# Finding the biaxial strain in the (100) plane that gives MnO2 (rutile) a chosen volume per atom

The aim is to find the biaxial strain in the (100) plane at which MnO2 (rutile) has a volume per atom of 9.324 Å³, within 0.005 Å³. The runs were made with PBE in VASP. Calculations can be run only at the settings -1.5, -1, -0.5 and 0 %, so the answer has to be taken from among these values.

A first run is made at -1 %. It gives 9.365 Å³. Here the value is too high, and stretching a crystal usually gives it more volume. This points to -1.5 % as the next setting, which yields 9.325 Å³. This is close enough to the target to fall within the tolerance, and the search finishes with two runs.